# Finding a target shear modulus among crystals that contain barium

Using LDA in VASP 6.6.1, I compute the shear modulus of one candidate after another among 9 crystals that contain barium until one is at 24.2 GPa to within 1.0 GPa. Here is the mean nearest-neighbour distance of each candidate, as known from earlier work:

| candidate | structure | mean nearest-neighbour distance (Å) |
|---|---|---|
| BaZr2PbO6 | Pmm2 | 2.170 |
| Ba4Zr3HfO12 | Im-3m | 2.244 |
| BaSe | rock salt | 3.258 |
| BaSrZr2O6 | Fm-3m | 2.238 |
| Ba2TiSnO6 | Fm-3m | 2.148 |
| BaNbSO2 | P4/mmm | 2.299 |
| BaPbO3 | cubic perovskite | 2.303 |
| BaCaSn2O6 | P4/mmm | 2.175 |
| BaSrTiSnO6 | F-43m | 2.128 |

For crystals that contain barium, earlier results suggest that when the mean nearest-neighbour distance is larger, the shear modulus is mostly lower. That guides my next pick.

For BaZr2PbO6, the first candidate, the result is 76.4 GPa. Too high. I moved to BaSe, whose mean nearest-neighbour distance is larger (3.258 Å), and got 24.2 GPa. That matches 24.2 GPa within tolerance, so I have my crystal.